# Candidates among crystals that contain oxygen for a wanted density

The target was a density of 6.8 g/cm³, within 0.1 g/cm³. The candidates were 13 crystals that contain oxygen. I calculated one at a time, with MACE-MPA-0+D3(BJ) in MACE 0.3.16.

The mean atomic mass is already known for every candidate. Here it is:

| candidate | structure | mean atomic mass (u) |
|---|---|---|
| La2Si2O7 | P2_1/m | 41 |
| Y2TiGeO6 | R32 | 39 |
| Y2TiPbO6 | R32 | 53 |
| SnSiO4 | C2 | 35 |
| MgSc2SiO6 | P-6m2 | 24 |
| NaNbO3 | P4/mbm | 33 |
| SrCaSn2O6 | Amm2 | 46 |
| HfTiPb2O6 | Fm-3m | 74 |
| CaMg2ZnCd2O6 | Cm | 40 |
| VCu3O4 | I-42m | 38 |
| Al2O3 | Ia-3 | 20 |
| CdO2 | Pa-3 | 48 |
| TaSbO5 | Pmmm | 55 |

Earlier results help here. For crystals that contain oxygen, those with a higher mean atomic mass mostly show a higher density. So the mean atomic mass guides the search.

1. First up was La2Si2O7. The result was 4.6 g/cm³.
2. The value was too low, so the next candidate needed a higher mean atomic mass. TaSbO5 has 55 u. Its result was 6.4 g/cm³.
3. The result was below the target. So I went to a higher mean atomic mass and chose HfTiPb2O6 (74 u). That gave 9.3 g/cm³.

The search came up empty after three runs. For a target of 6.8 g/cm³, the results and the search rule say the mean atomic mass should lie between 55 u and 74 u. No untried candidate does. TaSbO5 was the closest, at 6.4 g/cm³.